The net spin moment per atom of crystals of space group P3m1: finding a suitable crystal

The problem is to find which of 9 crystals of space group P3m1 has a net spin moment per atom of 1.41 μB, within 0.06 μB. The net spin moment per atom is calculated with PBEsol in VASP, for one candidate at a time.

Earlier work has established the volume per atom of all candidates. The values are as follows.

```json
[
  {"candidate": "InCoNi2Bi", "volume per atom (Å³)": 17.079},
  {"candidate": "ZrNb4CrN6", "volume per atom (Å³)": 10.343},
  {"candidate": "Mn3Cu3BiSb2", "volume per atom (Å³)": 18.356},
  {"candidate": "HfCrN2", "volume per atom (Å³)": 12.206},
  {"candidate": "ZnCoSO", "volume per atom (Å³)": 14.608},
  {"candidate": "Cr2SeS", "volume per atom (Å³)": 21.550},
  {"candidate": "Zn5CuO6", "volume per atom (Å³)": 11.749},
  {"candidate": "BeCu3O4", "volume per atom (Å³)": 9.742},
  {"candidate": "CoNi2Ir3Si3", "volume per atom (Å³)": 13.460}
]
```

For crystals of space group P3m1, earlier results indicate that the net spin moment per atom is mostly larger where the volume per atom is larger. The choice of candidate is guided accordingly. The first candidate is InCoNi2Bi. Its net spin moment per atom comes out as 0.36 μB. As the result is too low, we proceed to Cr2SeS, whose volume per atom of 21.550 Å³ is larger. The calculation gives 2.00 μB. Since the value is too high, the next candidate should have a smaller volume per atom. We choose Mn3Cu3BiSb2 (18.356 Å³), which gives 1.44 μB. The value is within the tolerance of the target, and this crystal is the one sought.